Calculations with PBEsol in VASP are used to find the biaxial strain in the (001) plane at which PtRhW6 (P4/mmm) attains a strain normal to the plane of 2.77 %, to within 0.30 %. Runs can be carried out at -2, -1, +1 and +2 %, and at no other setting.

A first calculation at +2 % yields −2.81 %. The value obtained so far is too low. Since a crystal that is stretched in a plane usually gets thinner across it, the next run uses +1 %, which gives −1.36 %. A straight line through the last two runs reaches the target at about −1.8 %. The nearest available setting is −2 %, which gives 2.79 %. This is within the tolerance, and the search ends after three runs.